At which biaxial strain in the (0001) plane does the volume per atom of Cr3Co3Ir2 (P-6m2) reach 11.661 Å³, within 0.020 Å³? Calculations with r2SCAN in the unnamed code are used to answer this. Calculations are available at -0.8, 0, +0.8 and +1.6 % and at no other settings.

We begin at 0 %, where the calculation yields 11.544 Å³.

So far the result is too low. It is known that stretching a crystal usually gives it more volume, and this points the search toward +0.8 %. The value there is 11.671 Å³.

The target of 11.661 Å³ is thereby met within the tolerance, after two runs in all.